This search goes through 12 films with (11-20) faces to find one with an ionisation energy of 4.95 eV within 0.07 eV. Candidates are calculated one by one using PBEsol in SIESTA 5.4.2. For each candidate, the band gap is known from previous calculations:

| candidate | crystal structure | film | band gap (eV) |
|---|---|---|---|
| GaAlAs2(11-20) | R3m | 6.0 Å | 0.2 |
| In3Sb2As(11-20) | P3m1 | 4.5 Å | 1.3 |
| CaZnCdSb2(11-20) | P3m1 | 9.1 Å | 0.9 |
| Si2GeSn(11-20) | R3m | 4.1 Å, H-capped | 2.1 |
| GePb4Te4Se(11-20) | R3m | 8.8 Å | 0.8 |
| LiNbO3(11-20) | R3c | 10.3 Å | 3.0 |
| Zn2SeS(11-20) | R3m | 3.9 Å | 3.1 |
| ZnCdO2(11-20) | R3m | 5.0 Å | 1.2 |
| In2SbP(11-20) | R3m | 6.7 Å | 0.3 |
| YTeF(11-20) | R-3m | 6.1 Å | 1.0 |
| MgAlInO4(11-20) | R3m | 8.2 Å | 1.9 |
| SiSn(11-20) | wurtzite | 4.2 Å, H-capped | 2.7 |

Earlier results for films with (11-20) faces show that those with a larger band gap mostly have a higher ionisation energy. We use this to guide the choice.

We start with SiSn(11-20), which gives 5.39 eV.

The value is above the target, so we go to a smaller band gap. Si2GeSn(11-20), with 2.1 eV, gives 4.96 eV.

This is the crystal we were looking for, so the search stops here.